Hunting for a particular band gap among crystals that contain zinc

Among 8 crystals that contain zinc, is there one whose band gap comes to 2.229 eV, within 0.090 eV? The band gap of each candidate is worked out in turn, using PBEsol in GPAW 26.7.0. The crystal structures had already been relaxed with r2SCAN before these calculations were made. The table below gives the mean atomic mass, already known, for each of the candidates.

```
candidate	structure	mean atomic mass (u)
ZnCuAgSnTe4	Ama2	108.2
ZnBeTe2	P-4m2	82.4
Zn5Te3Se2	C2/m	86.8
ZnSe	rock salt	72.2
Mg3ZnSi2Sn2O12	P1	31.2
ZnCd3Te2Se2	Cm	102.0
ZnTe	zinc blende	96.5
CaZnC2O6	R-3	22.5
```

Earlier results for crystals that contain zinc show that those with a higher mean atomic mass mostly have a smaller band gap, which helps to guide the choice.

For ZnCd3Te2Se2, the first crystal calculated, the band gap is 0.368 eV. Too low, so we turn to a lower mean atomic mass, choosing ZnSe (72.2 u), which gives 0.000 eV. Contrary to the rule of thumb, ZnSe takes us further from the target, a reminder that the mean atomic mass is not the whole story. We carry on. To bring the value up, the next choice has a lower mean atomic mass: CaZnC2O6, at 22.5 u, giving 3.958 eV. To bring the value down, the next choice has a higher mean atomic mass: Mg3ZnSi2Sn2O12, at 31.2 u, giving 2.217 eV. This is the crystal being sought, so the search ends here.